### Debye temperature across crystals of space group P2/m: a screening study

The question is which of 11 crystals of space group P2/m has a Debye temperature of 323.0 K, within 10.0 K. The Debye temperature is calculated for one candidate at a time with PET-OMat-S in UPET 0.3.1. From earlier calculations, the mean nearest-neighbour distances of the candidates are as follows.

```
candidate	mean nearest-neighbour distance (Å)
FeNi2Pt3	2.623
NiCu2Ag	2.624
Al5Ni2CuRu2	2.533
ZrHf2TiN4	2.234
TaVW2	2.710
Co4NiCu2Ir	2.517
Al3Co2Ag	2.475
AlCo3Ni4	2.448
Na4MnNiCl8	2.571
LaVMo2	2.613
HfTiN2	2.169
```

The choice draws on earlier results for crystals of space group P2/m: those with a larger mean nearest-neighbour distance mostly show a lower Debye temperature.

The search opens with HfTiN2, which gives 571.2 K. The value lies above the target, so the search turns to a larger mean nearest-neighbour distance and takes Co4NiCu2Ir, at 2.517 Å. This gives 406.4 K. Drawing a straight line through the two latest results gives a mean nearest-neighbour distance of about 2.693 Å. Among the remaining crystals, TaVW2 (2.710 Å) is nearest, with a result of 276.5 K. The last two results, joined by a straight line, point to a mean nearest-neighbour distance near 2.641 Å. Next is NiCu2Ag, whose mean nearest-neighbour distance of 2.624 Å is closest, and it gives 325.8 K. That value lies close enough to 323.0 K, and this crystal ends the search after four runs.